## Matching a wanted formation energy within crystals of space group I4/mmm that contain aluminium

Which of these 12 crystals of space group I4/mmm that contain aluminium has a formation energy of −0.312 eV/atom, within 0.030 eV/atom? We calculate the formation energy one candidate at a time with PET-OMat-S in UPET 0.3.1.

The table shows the mean nearest-neighbour distance of every candidate, taken from earlier calculations.

\begin{tabular}{lr}
\hline
candidate & mean nearest-neighbour distance (Å) \\
\hline
Al2CoNi & 2.468 \\
Al4Co2CuRu & 2.476 \\
SrAl2Ga2 & 2.768 \\
Al4Co2RhRu & 2.524 \\
Al2GaN3 & 2.038 \\
Al3Cu & 2.773 \\
Al6Ni & 2.683 \\
Mn2Al & 2.413 \\
Al2CoCu & 2.490 \\
Al3Ag & 2.882 \\
TiAl2Mo & 2.752 \\
Al3Au & 2.851 \\
\hline
\end{tabular}

Earlier results for crystals of space group I4/mmm that contain aluminium show that those with a larger mean nearest-neighbour distance mostly have a higher formation energy. We use this to choose the next candidate. For Al2CoCu, the first candidate, the formation energy is −0.388 eV/atom. That is too low, so the next pick has a larger mean nearest-neighbour distance: Al4Co2RhRu, at 2.524 Å. It gives −0.745 eV/atom. Against the rule of thumb, Al4Co2RhRu landed further from the target. The mean nearest-neighbour distance clearly is not the whole story, so we keep going. Since that is too low, we choose Al3Ag, with a larger mean nearest-neighbour distance of 2.882 Å, and obtain 0.040 eV/atom. A linear estimate through the last two points suggests a mean nearest-neighbour distance near 2.721 Å. TiAl2Mo, with 2.752 Å, is the nearest candidate left, and it gives −0.312 eV/atom. The search stops with this crystal, since it is the one we were looking for.